Finding the biaxial strain in the (11-20) plane that gives SrRu2O6 (P-31m) a wanted density

Question: what biaxial strain in the (11-20) plane gives SrRu2O6 (P-31m) a density of 5.317 g/cm³, within 0.007 g/cm³? Runs at several settings with N12 in VASP answer it. The calculations are limited to -0.75, 0, +0.75 and +1.5 %, and no other settings are possible.

Starting at 0 %, the value comes out as 5.274 g/cm³. So far the result is too low. From physics we know that stretching a crystal usually lowers its density. Following that, the next run is at -0.75 %, which gives 5.320 g/cm³. With this, the target 5.317 g/cm³ is met within the tolerance. The search is complete.